The question is which biaxial strain in the (010) plane gives Ti3Sn (Cmcm) a density of states near the Fermi level of 0.972 states/eV per atom, within 0.007 states/eV per atom. It is answered by calculations with PBE, carried out in GPAW 26.7.0. Calculations are available only at the following settings: -1, 0, +1 and +2 %.

A first calculation at +2 % gives 1.089 states/eV per atom. The search proceeds to +1 % and obtains 1.044 states/eV per atom. This follows from the first run, made at the edge of the range, having returned too high a value, which left only one side to explore. A linear estimate from the last two runs puts the target at about −0.6 %. The closest setting available is −1 %, and it gives 0.956 states/eV per atom. The target lies between the results at −1 % and +1 %, so the next run is at 0 %, between the two. It gives 0.992 states/eV per atom. The search ends without a suitable setting. The target of 0.972 states/eV per atom lies between the results for the adjacent settings −1 % and 0 %, yet both fall outside the tolerance. The closer of the two is −1 %, with 0.956 states/eV per atom. A straight line between them reaches the target at roughly −0.6 %.